**Longitudinal speed of sound across crystals that contain tin**

Goal: find, among 13 crystals that contain tin, a crystal whose longitudinal speed of sound is 6.27 km/s within 0.10 km/s. Calculations use PET-OMAD-S in UPET, one candidate at a time. For guidance, the table gives the known mean atomic mass of every candidate.

```
candidate      structure  mean atomic mass (u)
Si4Ge5Sn              Cm                    59
Zn2Sn2TeSe3       P4/mmm                    92
Mg2Cu2SnSb         P-4m2                    69
SiSn3              P-4m2                    96
Si5Sn              I-4m2                    43
Ag5PdSn2            Pmm2                   110
Na2MgSnSe3S           Cm                    57
Ta12Si2GeSn         Fm-3                   151
Si2Ge3SnC6            Cm                    39
HfTi3Ni4Sn4        P-43m                    86
Sn2SeS3             R-3m                    69
SnC          zinc blende                    65
Mg4Cu4SnSb3        P-43m                    70
```

Previous data on crystals that contain tin link a higher mean atomic mass to a lower longitudinal speed of sound in most cases, and that steers which candidate comes next.

1. For Ta12Si2GeSn, the first candidate, the calculated longitudinal speed of sound is 4.47 km/s.
2. Below target, so the next pick is Ag5PdSn2, whose mean atomic mass, 110 u, is lower. Result: 3.78 km/s.
3. Against expectation, Ag5PdSn2 lands further from the target. Clearly mean atomic mass is not the only factor, and the search continues. With the value too low, Na2MgSnSe3S comes next for its lower mean atomic mass of 57 u, and it gives 3.34 km/s.
4. This goes the wrong way, with Na2MgSnSe3S further from the target than the previous candidate. More than mean atomic mass matters here, and the search carries on. With the value too low, Si2Ge3SnC6 comes next for its lower mean atomic mass of 39 u, and it gives 8.12 km/s.
5. The two most recent results, joined by a straight line, point to a mean atomic mass of roughly 46 u. Si5Sn, with 43 u, is the nearest remaining candidate, and its calculation gave 6.25 km/s.

This is the crystal we were looking for, so the search stops here.